The question is which of 8 crystals of space group R3 that contain germanium reaches a Debye temperature of 304 K within 9 K. Calculations with SevenNet-l3i5 in SevenNet address one candidate at a time.

Candidates, with mean atomic mass as already known:

| candidate | mean atomic mass (u) |
|---|---|
| HfZn2GeO6 | 48 |
| ZnCdGe2O6 | 42 |
| MgZnGe2O6 | 33 |
| Zn2GeSnO6 | 42 |
| Mg2GeSnS6 | 43 |
| MgIn2GeO6 | 42 |
| Os4Si3Ge | 115 |
| Ni4Si3Ge | 49 |

Guide for the choice: in earlier results on crystals of space group R3 that contain germanium, those with a higher mean atomic mass mostly had a lower Debye temperature. Candidate 1, HfZn2GeO6: Debye temperature 505 K. A candidate with a higher mean atomic mass should bring the value down. The next one is Os4Si3Ge, whose mean atomic mass is 115 u, and it gives 289 K. The value is too low. Ni4Si3Ge, with a lower mean atomic mass of 49 u, comes next and gives 306 K. This crystal is the one sought. Search complete.